Which of 11 crystals that contain tellurium has a maximum zone-centre phonon frequency without LO shift of 208.9 cm⁻¹, to within 5.0 cm⁻¹? We calculate the maximum zone-centre phonon frequency without LO shift with PET-OMat-S+D3(BJ) in UPET 0.3.1, one candidate at a time. We start from values of mean nearest-neighbour distance that were already calculated for every candidate:

| candidate | structure | mean nearest-neighbour distance (Å) |
|---|---|---|
| Bi2Sb4Te9 | C2/m | 3.04 |
| In4TeSe2S | Pm | 2.64 |
| Zn3TeSe2 | I-4m2 | 2.49 |
| BiSbTe2Se | R3m | 3.02 |
| In2TeSe | P-6m2 | 2.75 |
| InBi2SbTe6 | Pm | 3.03 |
| K4PbTeC | R3m | 2.95 |
| Sb2Te2Se | R-3m | 2.98 |
| Bi2Sb4Te6Se3 | C2/m | 2.99 |
| MgZnCd2Te4 | P3m1 | 2.74 |
| Zn8Te7Se | Pmm2 | 2.59 |

Earlier results for crystals that contain tellurium show that those with a larger mean nearest-neighbour distance mostly have a lower maximum zone-centre phonon frequency without LO shift. We use this to guide the choice.

Our first candidate, In4TeSe2S, has a maximum zone-centre phonon frequency without LO shift of 268.7 cm⁻¹. Since we are above the target, we choose a crystal with a larger mean nearest-neighbour distance. MgZnCd2Te4, at 2.74 Å, gives 275.6 cm⁻¹. Contrary to the rule of thumb, MgZnCd2Te4 took us further from the target. The mean nearest-neighbour distance is evidently not the only factor, so we carry on. Since we are above the target, we choose a crystal with a larger mean nearest-neighbour distance. In2TeSe, at 2.75 Å, gives 210.3 cm⁻¹. The search is finished, since this crystal comes close enough to 208.9 cm⁻¹. It took three runs.